## Fermi velocity of crystals with the Heusler structure that contain tin: search for a target value

Calculations with PBEsol in VASP were made, one candidate at a time, to find which of 9 crystals with the Heusler structure that contain tin had a Fermi velocity of 6.31 ×10⁵ m/s within 0.20 ×10⁵ m/s. Earlier calculations had already given the mean nearest-neighbour distance of every candidate. These values are listed below.

```
candidate,mean nearest-neighbour distance (Å)
Ni2ReSn,2.606
Ni2CuSn,2.554
LiPd2Sn,2.708
Li2AgSn,2.775
CuAu2Sn,2.821
MnRh2Sn,2.686
CuSnSb2,3.089
Ni2AgSn,2.636
Cu2PdSn,2.659
```

Previous results for crystals with the Heusler structure that contain tin indicated that the Fermi velocity mostly rose with the mean nearest-neighbour distance, those with a larger mean nearest-neighbour distance having a higher Fermi velocity. The search followed this.

For Ni2ReSn, the first candidate, the Fermi velocity came out as 2.19 ×10⁵ m/s.

The result was too low. Next came CuAu2Sn, with a larger mean nearest-neighbour distance of 2.821 Å, which gave 9.24 ×10⁵ m/s.

A linear estimate from the last two results pointed to a mean nearest-neighbour distance of about 2.732 Å. The nearest remaining candidate was LiPd2Sn (2.708 Å), which gave 8.64 ×10⁵ m/s.

Being too high, the result pointed to a smaller mean nearest-neighbour distance. Ni2AgSn (2.636 Å) was calculated next and gave 6.37 ×10⁵ m/s.

This was the crystal that was sought, and the search stopped after four runs.